TiRu3O8 (Immm): which share of Ru replaced by Ge gives a lattice parameter a of 6.0443 Å, to within 0.0100 Å? Calculations with SevenNet-0 in SevenNet should answer this. The available settings are 0, 33.3, 66.7 and 100 %. No runs are possible between or beyond them.

At 100 % the result is 5.8712 Å. A value below the target at the end of the range leaves only one direction open. The run with 33.3 % comes next and gives 6.0480 Å. This is close enough to 6.0443 Å, so the search ends here, after two runs. An interpolation between the runs puts the exact value of 6.0443 Å at about 34.7 %.